Starting from 9 aluminium vacancies, candidates were calculated one by one with PBE in the unnamed code to find one with a defect formation energy of 2.84 eV, within 0.40 eV. Before the search, the maximum shift of a host atom of each candidate was already known from earlier calculations:

```
candidate  crystal structure                                                defect  max. shift of a host atom (Å)
Zr2Al                 I4/mcm                          Al vacancy, cell of 23 atoms                          0.031
Al3InO6                   R3            Al vacancy (site 1 of 3), cell of 39 atoms                          0.440
Al2CoNi               P4/mmm                          Al vacancy, cell of 31 atoms                          0.064
Al4Bi2O9                Pbam            Al vacancy (6-fold site), cell of 29 atoms                          0.674
AlCu                    C2/m  Al vacancy (next to 6 Al and 6 Cu), cell of 29 atoms                          0.143
AlCu3                  Fm-3m                          Al vacancy, cell of 31 atoms                          0.124
AlGaIn2N4               P3m1                          Al vacancy, cell of 31 atoms                          0.336
GaAlP2                Pmn2_1                          Al vacancy, cell of 31 atoms                          0.060
AlFe3                  Fm-3m                          Al vacancy, cell of 31 atoms                          0.208
```

For aluminium vacancies, earlier results indicated that the defect formation energy is mostly higher where the maximum shift of a host atom is larger. This was used to pick candidates.

The Al vacancy in Al4Bi2O9 was taken as the first candidate. Its defect formation energy was 11.40 eV.

To bring the value down, a smaller maximum shift of a host atom was needed. The Al vacancy in AlFe3, with a maximum shift of a host atom of 0.208 Å, came next and gave 2.49 eV.

With this, the crystal matching 2.84 eV had been found, after two runs.